Dependence of the minimum direct gap of HfTi2GeO8 (Pmm2) on the biaxial strain in the (001) plane

This section determines the biaxial strain in the (001) plane that brings the minimum direct gap of HfTi2GeO8 (Pmm2) to 2.964 eV, to within 0.040 eV, using SCAN as implemented in VASP. Structural relaxation was done separately, with r2SCAN+rVV10, before the properties were calculated. Calculations are available only at the settings -3, -2, -1 and 0 %.

At 0 %, the first calculation yields 2.727 eV.

The result of the first run, made at an end of the range, is too low. Only settings on one side are left, and −1 % comes next, giving 2.959 eV.

The result falls within the tolerance, which ends the search after two runs.